This search concerns Al3FeCo2Ni2 (I4mm): which strain along [100] under uniaxial stress brings its volume per atom to 11.385 Å³, within 0.006 Å³? Each run is a calculation with PBEsol in VASP. Only the settings -0.8, 0, +0.8 and +1.6 % are available for runs.

The initial run at 0 % gives a value of 11.422 Å³.
It is known that stretching a crystal usually gives it more volume. With the current value too high, this points to -0.8 % as the next setting, which gives 11.383 Å³.
This value meets the tolerance, and no further runs are needed.